## A screen of films that contain hydrogen for a chosen electron affinity

Among 10 films that contain hydrogen, we look for an electron affinity of 0.6 eV. A deviation of up to 0.1 eV is accepted. Candidates are calculated one by one with r2SCAN, using VASP 6.6.1. Earlier calculations give the band gap of each candidate:

| candidate | crystal structure | film | band gap (eV) |
|---|---|---|---|
| LaHS(100) | P4/nmm | 4.1 Å | 2.9 |
| Cs3HF2(001) | Immm | 6.4 Å | 3.3 |
| FeHO2(100) | Pmn2_1 | 8.3 Å | 0.6 |
| Si3H(111) | – | 9 Å, H-capped, H at the surface | 1.3 |
| CaGaGeH(11-20) | P3m1 | 8.3 Å | 0.8 |
| H4NF(10-10) | P6_3mc | 7.5 Å | 6.4 |
| Na2PtH6(111) | Fm-3m | 12.5 Å | 4.2 |
| SrGaSiH(11-20) | P3m1 | 8.3 Å | 0.7 |
| KH2N(100) | P4_2/ncm | 7.4 Å | 2.5 |
| H4BrN(110) | P-43m | 5.6 Å | 4.5 |

In films that contain hydrogen, band gap and electron affinity mostly move in opposite directions: a larger band gap goes with a smaller electron affinity. Earlier results show this, and we use it here.

For KH2N(100), the first candidate, the electron affinity is 0.9 eV.

Too high. We move to a larger band gap and pick LaHS(100), whose band gap is 2.9 eV. This gives 2.7 eV.

LaHS(100) breaks the rule of thumb. Its result moved away from the target. Clearly band gap is not the only factor. We go on. Since the result is too high, we choose a crystal with a larger band gap. This is H4BrN(110), at 4.5 eV. Its result is 1.5 eV.

The result is above the target. Next: a crystal with a larger band gap, namely H4NF(10-10) (6.4 eV). Result: 0.6 eV.

The result is within the tolerance of the target. We have found the crystal.